The task in this exercise is to find the isotropic strain that brings the minimum direct gap of BP (zinc blende) to 3.51 eV, to within 0.01 eV, using r2SCAN as implemented in the unnamed plane-wave code. Calculations are available only at the following settings: -3.43, 0, +0.54, +0.93, +2.52 and +3.28 %.

A first calculation at 0 % returns 3.60 eV. Because the result is too high and one run gives no direction, we add a run at +0.93 %, which yields 3.56 eV. From a linear estimate based on the last two results, the target lies near +2.09 %. At +2.52 %, the closest setting, the result is 3.50 eV. Since this result is within the tolerance of the target, no further run is needed.